We look for a crystal with a maximum zone-centre phonon frequency without LO shift of 218 cm⁻¹, give or take 20 cm⁻¹, among 10 crystals of space group P3m1. Each candidate is calculated in turn with PET-MAD-S 1.6 in UPET 0.3.1. We start from results that are already available. Earlier calculations give the following values of volume per atom for the candidates.

\begin{tabular}{lr}
\hline
candidate & volume per atom (Å³) \\
\hline
MgZn3Se2S2 & 21.934 \\
HgPb2SeS2 & 25.701 \\
InCuAgAu & 17.517 \\
Zn6BeHgS8 & 19.672 \\
HfTaAl2 & 18.021 \\
NbSi2Ge2C & 15.624 \\
Al3PN2 & 13.171 \\
VGe2B & 15.149 \\
TiNbCN & 10.789 \\
AlGaIn2Sb4 & 32.057 \\
\hline
\end{tabular}

In crystals of space group P3m1, as earlier results show, the maximum zone-centre phonon frequency without LO shift mostly decreases as the volume per atom becomes larger. This served as our guide in the search.

Our first candidate, TiNbCN, gives a maximum zone-centre phonon frequency without LO shift of 673 cm⁻¹.

Since the value is too high, the next choice is HgPb2SeS2, with a larger volume per atom of 25.701 Å³. Its result is 223 cm⁻¹.

This is the crystal we were looking for, so the search ends here.